Here there are 12 crystals of space group C2/c, and the goal is the one whose formation energy comes to -0.537 eV/atom, within 0.100 eV/atom. Each candidate is calculated separately with PBEsol, using the unnamed plane-wave code. The earlier calculations give us the mean nearest-neighbour distance of every candidate, as the table shows:

| candidate | mean nearest-neighbour distance (Å) |
|---|---|
| KSbS2 | 2.6246 |
| NaMgAlS3 | 2.3339 |
| Sr2ZnPd2 | 2.8006 |
| TiSiGe | 2.5626 |
| ScPS2 | 2.2613 |
| NaMgAlSe3 | 2.4651 |
| Ta2O5 | 1.8930 |
| MgTeH2O5 | 1.5523 |
| NaMgAlO3 | 1.8834 |
| ScTaO4 | 1.9396 |
| Ga2GeO5 | 1.8288 |
| ThTi2O6 | 1.9519 |

We lean on earlier results for crystals of space group C2/c here, which show that those with a larger mean nearest-neighbour distance mostly also have a higher formation energy.

Our first pick is ScPS2. It comes out at -0.933 eV/atom. The value is too low. The next choice is therefore NaMgAlSe3, which has a larger mean nearest-neighbour distance of 2.4651 Å, and its result is -0.872 eV/atom. We're below the target, so we pick TiSiGe, whose mean nearest-neighbour distance of 2.5626 Å is larger. That gives -0.577 eV/atom. That settles it: this crystal is the one we were looking for.